Using HSE06@PBE in GPAW, we look for the thickness of a film with (0001) faces that brings the electron affinity of SiO2 (P3_221) to 4.002 eV, allowing a tolerance of 0.010 eV. Structural relaxation had been carried out beforehand with PBEsol, and these structures were used without change. It should be kept in mind that the calculations were restricted to 5.5, 9.1, 12.7 and 16.4 Å.

The search opens with a run at 5.5 Å, which gives 4.208 eV.
A value that is too high at the very end of the range leaves only one direction open. The search accordingly moves to 9.1 Å, where the result is 4.106 eV.
The value approached the target but did not reach it. Moving on to 12.7 Å, the result is 4.036 eV.
The direction was correct, though the step was not large enough. At 16.4 Å, further on, the value is 4.002 eV.
That result is close enough to the target, so no further runs are needed. In total the search took four runs.